## Selection by electron affinity within a set of films with (11-20) faces

Among 13 films with (11-20) faces, the crystal with an electron affinity of 3.79 eV, within 0.08 eV, was searched for by calculating candidates individually with PBEsol in GPAW. All calculations were carried out on structures relaxed beforehand with PBE.

The band gap of each candidate, as obtained in earlier calculations, appears in the table below.

```json
[
  {"candidate": "InBP2(11-20)", "crystal structure": "R3m", "film": "7.4 Å", "band gap (eV)": 0.6},
  {"candidate": "ZnS(11-20)", "crystal structure": "wurtzite", "film": "3.8 Å", "band gap (eV)": 3.1},
  {"candidate": "Pb3TeSeS(11-20)", "crystal structure": "P3m1", "film": "6.6 Å", "band gap (eV)": 0.7},
  {"candidate": "Ga2AsP(11-20)", "crystal structure": "P3m1", "film": "7.9 Å", "band gap (eV)": 1.6},
  {"candidate": "Si3Ge(11-20)", "crystal structure": "P3m1", "film": "7.8 Å, H-capped", "band gap (eV)": 1.7},
  {"candidate": "GaAlN2(11-20)", "crystal structure": "P3m1", "film": "4.8 Å", "band gap (eV)": 1.5},
  {"candidate": "Cd3Hg3Te2S4(11-20)", "crystal structure": "–", "film": "7 Å, S at the surface", "band gap (eV)": 0.6},
  {"candidate": "GaAl3N4(11-20)", "crystal structure": "P3m1", "film": "7.9 Å", "band gap (eV)": 2.3},
  {"candidate": "NaYF4(11-20)", "crystal structure": "R-3m", "film": "7.9 Å", "band gap (eV)": 6.1},
  {"candidate": "MnCdS2(11-20)", "crystal structure": "R3m", "film": "6.1 Å", "band gap (eV)": 0.3},
  {"candidate": "Si2GeC(11-20)", "crystal structure": "R3m", "film": "3.4 Å", "band gap (eV)": 0.6},
  {"candidate": "LiNbS3(11-20)", "crystal structure": "R3c", "film": "12.6 Å", "band gap (eV)": 0.9},
  {"candidate": "GaInBiAs(11-20)", "crystal structure": "R3m", "film": "6.7 Å", "band gap (eV)": 0.2}
]
```

For films with (11-20) faces, previous calculations indicate that those with a larger band gap mostly have a smaller electron affinity, and the next candidate was chosen on this basis.

For the first candidate, Cd3Hg3Te2S4(11-20), the calculation gave 5.04 eV. With the result above the target, the search moved to ZnS(11-20), whose band gap is larger at 3.1 eV, and obtained 3.29 eV. A linear estimate based on the two latest results puts the target near a band gap of 2.4 eV. The nearest remaining candidate is GaAl3N4(11-20), with 2.3 eV, which yielded 3.38 eV. With the result below the target, the search moved to Ga2AsP(11-20), whose band gap is smaller at 1.6 eV, and obtained 3.77 eV. This crystal thus satisfies the target of 3.79 eV and concludes the search.